Using UPET with PET-OMat-S, we search for the biaxial strain in its plane giving WMoTe2S2 (single layer) a mean nearest-neighbour distance of 2.5400 Å, within 0.0005 Å. Only the settings 0, +1, +2 and +4 % are available for runs.

Starting at 0 %, the calculation yields 2.5359 Å.

It is known that stretching a crystal usually moves its atoms apart. As the current value is too low, the search moves to +1 % and obtains 2.5388 Å.

Not far enough yet. The next run, at +4 %, yields 2.5451 Å.

Next, a linear estimate: about +1.6 %. The nearest available setting is +2 %, and it gives 2.5414 Å.

Neither +1 % nor +2 %, which are neighbours among the available settings, gives a result within the tolerance, although 2.5400 Å lies between the two. Of these, +1 % is closer, with 2.5388 Å. A linear estimate places the target near +1.5 %.